Searching over share of Ba replaced by Sr for a target Poisson's ratio in BaSi2 (P4_332)

Our question: at what share of Ba replaced by Sr does the Poisson's ratio of BaSi2 (P4_332) reach 0.3142, within 0.0040? We answer it with PET-MAD-S 1.6 calculations in UPET. Our choice is limited to 0, 25, 50, 75 and 100 %. Any other setting is outside what we can compute.

Run one, at 75 %, gives 0.2890. The value is below the target. With a single point we cannot yet see the direction. We try 50 %. The result is 0.2687. The value moved away from the target. We reverse and run at 100 %. This gives 0.3161. This is close enough to the target of 0.3142. We stop here. An interpolation between runs puts exactly 0.3142 at roughly 98.2 %.